### Matching a set density of states near the Fermi level within films with (11-20) faces

Question: which of 10 films with (11-20) faces has a density of states near the Fermi level of 0.34 states/eV per atom, within 0.03 states/eV per atom? We calculate the density of states near the Fermi level with PBEsol in Quantum ESPRESSO, one candidate at a time.

For every candidate, the mean nearest-neighbour distance is available from earlier calculations. They are listed below.

| candidate | crystal structure | film | mean nearest-neighbour distance (Å) |
|---|---|---|---|
| GaInBiSb(11-20) | R3m | 6.8 Å | 2.74 |
| WMoN(11-20) | R3m | 4.3 Å | 1.98 |
| PtTeS(11-20) | P3m1 | 9.6 Å | 2.43 |
| WP(11-20) | WC type | 6.4 Å | 2.40 |
| LiMoO2(11-20) | R-3m | 8.3 Å | 2.00 |
| Y3Si2I(11-20) | P-3m1 | 6.2 Å | 2.84 |
| Si3C(11-20) | P3m1 | 10.1 Å | 2.00 |
| Sc4CdPb(11-20) | P-6m2 | 10.0 Å | 2.95 |
| WMoN2(11-20) | P-6m2 | 5.7 Å | 2.08 |
| LaHg2(11-20) | P6/mmm | 12.5 Å | 3.03 |

In earlier results for films with (11-20) faces, mean nearest-neighbour distance and density of states near the Fermi level mostly rise together: a larger mean nearest-neighbour distance, a higher density of states near the Fermi level. That tells us where to look. The first crystal calculated is WP(11-20). Result: 0.60 states/eV per atom. Too high, so we go to a smaller mean nearest-neighbour distance: LiMoO2(11-20) (2.00 Å), which gives 0.32 states/eV per atom. That matches the target of 0.34 states/eV per atom, so this crystal is the one, found after two runs.